# Screening crystals of space group P-6m2 for a given volume per atom

The aim of this search is a volume per atom of 10.4 Å³ within 0.8 Å³ among 13 crystals of space group P-6m2. The volume per atom of each candidate was calculated individually with PBEsol in the unnamed plane-wave code. I used the already known mean atomic masses of the candidates, collected in the following table.

```
candidate	mean atomic mass (u)
Pb6SeS5	123.5
Ta4NbC5	87.7
NbAlC2	36.0
La2HS2F	60.3
HfCrN2	64.6
RbSn2AsBr2	92.9
Cu2PdSn	88.1
LaCeRu2Sn2	119.8
InCu2Sn	90.2
InAu4	180.5
Co2Pt2SiGe	101.5
In2CdSnO6	55.7
Sr2NiCuAs2	74.6
```

Among crystals of space group P-6m2, a higher mean atomic mass has mostly gone with a larger volume per atom in earlier results, and I chose candidates accordingly.

Starting with La2HS2F, I obtain 18.2 Å³.

Since the result exceeds the target, the next candidate has a lower mean atomic mass. I took NbAlC2 (36.0 u) and obtained 10.6 Å³.

That is within the tolerance of the target, and I stopped the search at this crystal.